Out of 12 crystals that contain magnesium, I want one whose band gap comes to 4.24 eV within 0.10 eV. The calculations use mBJ in VASP, and I do them for one candidate at a time. The geometries come from an earlier relaxation with PBE.

I start from the mean atomic mass, which is available for all candidates:

```
candidate     structure  mean atomic mass (u)
Mg4CdSe5          I-4m2                  60.4
MgO           rock salt                  20.2
Mg2ZnHgTe3Se       Aem2                  97.0
Mg2WGeO6             R3                  40.1
Mg3ZnO4           P-6m2                  25.3
MgZn2CdSe4           Pm                  72.9
MgGeSn2O6            R3                  43.0
MgO            wurtzite                  20.2
Mg2SeS             Ima2                  39.9
MgSnO2               Pm                  43.8
MgTa2O6        P4_2/mnm                  53.6
MgTi2GeO6            R3                  28.9
```

Earlier results for crystals that contain magnesium show that those with a higher mean atomic mass mostly have a smaller band gap. This relation guides the choice among the candidates.

For MgSnO2, the first candidate, I get 2.36 eV.

That is too low, so the next candidate should have a lower mean atomic mass. I chose MgO (rock salt), whose mean atomic mass is 20.2 u. It gives 6.48 eV.

A straight line through the last two results puts the target at a mean atomic mass of about 33.0 u. Of the remaining candidates, MgTi2GeO6 comes nearest (28.9 u), and it gives 1.95 eV.

The straight line through the last two results meets the target near a mean atomic mass of 24.5 u, so I ran Mg3ZnO4, whose mean atomic mass of 25.3 u is the closest left. It gives 4.29 eV.

Mg3ZnO4 reaches 4.29 eV, close enough to 4.24 eV, and ends the search.